We sought the pressure at which the volume per atom of YNiBi (half-Heusler) reaches 20.0 Å³ to within 0.1 Å³, using LDA calculations in CP2K. Runs are available at 0, 2, 4 and 8 GPa and at no other settings.

At 0 GPa, the initial run gave a value of 21.0 Å³. The next setting, 2 GPa, was selected on physical grounds: the value so far was too high, and pressure lowers the volume per atom. This run gave 20.6 Å³. From a linear estimate through the last two runs, the target should be reached at roughly 5.0 GPa. At 4 GPa, the closest accessible setting, the value was 20.2 Å³. As the shift was in the right sense but too small, the search continued to 8 GPa, where the value was 19.6 Å³. Although the target of 20.0 Å³ is bracketed by the results for 4 GPa and 8 GPa, two neighbouring settings, neither lies within the tolerance, so the search stops without a match. The closest result is 20.2 Å³, obtained with 4 GPa. Interpolating linearly, the target would be reached at roughly 5.3 GPa.